The goal is to find, among 14 films with (100) faces that contain silicon, a crystal with a work function of 4.82 eV. A deviation of 0.06 eV is accepted. The work function of each candidate is computed separately with PBEsol in VASP 6.6.1. For each candidate, the mean nearest-neighbour distance is already available from earlier calculations. These values are collected in the following table.

| candidate | crystal structure | film | mean nearest-neighbour distance (Å) |
|---|---|---|---|
| Ti4AlSi3(100) | – | 13 Å, Al at the surface | 2.4702 |
| NiSi(100) | – | 10 Å, Si at the surface | 2.2638 |
| YNi2Si2(100) | I4/mmm | 5.9 Å | 2.3688 |
| PdPtSi2(100) | Pmn2_1 | 8.8 Å | 2.3803 |
| HfCo2Si2(100) | I4/mmm | 3.7 Å | 2.3035 |
| Al6Ni5Si4(100) | – | 8 Å, Si at the surface | 2.4308 |
| CoPtSiGe(100) | P2_1 | 9.5 Å | 2.3549 |
| SrSi2(100) | I4_1/amd | 6.6 Å | 2.5879 |
| TiNiSi2(100) | Pmmn | 5.8 Å | 2.3318 |
| TiSi(100) | Cmmm | 9.1 Å | 2.6202 |
| HfSiSe(100) | P4/nmm | 5.4 Å | 2.6265 |
| Si3GeC2(100) | I-4m2 | 6.5 Å | 1.9398 |
| Nb3V2W3Si6Ge4(100) | – | 12 Å, V at the surface | 2.6173 |
| PdPtSi(100) | C2/m | 13.1 Å | 2.4086 |

Earlier results for films with (100) faces that contain silicon show that those with a larger mean nearest-neighbour distance mostly have a smaller work function. This trend guides the choice of candidates.

First, HfSiSe(100) is calculated. The result is 4.50 eV. The value is below the target. The next candidate needs a smaller mean nearest-neighbour distance. Al6Ni5Si4(100) has 2.4308 Å and gives 4.59 eV. This is too low. A crystal with a smaller mean nearest-neighbour distance is next: TiNiSi2(100), with 2.3318 Å. It gives 4.60 eV. The result falls short of the target. So we choose NiSi(100), whose mean nearest-neighbour distance is smaller at 2.2638 Å. Its result is 4.87 eV. This crystal meets the requirement. The search ends after four runs.